### Locating the share of Ga replaced by In that yields the required density in Ga2S3 (Cc)

At which share of Ga replaced by In does the density of Ga2S3 (Cc) come to 3.867 g/cm³, within 0.030 g/cm³? Calculations with PBEsol, run in VASP 6.6.1, are used to find out. Calculations are available only at 0, 25, 50, 75 and 100 %.

The first run, at 0 %, gives 3.685 g/cm³.

With the first result too low at an end of the range, only one side of the settings was left to try. Setting 25 % came next and yielded 3.869 g/cm³.

The result is within the tolerance, and no further runs are needed.